### Search over biaxial strain in the (110) plane for a target volume per atom in Si2Sn (I4/mmm)

Using GPAW with PBEsol, runs for Si2Sn (I4/mmm) at different values of biaxial strain in the (110) plane are made until the volume per atom comes within 0.040 Å³ of 18.121 Å³. Of all possible settings, only -2.25, -1.5, -0.75 and 0 % can be used in a run.

At -0.75 %, the first calculation returns 18.591 Å³.

Current result is too high, and stretching a crystal usually gives it more volume. That points to -2.25 %, which comes out at 18.136 Å³. That is within tolerance, so the search stops here.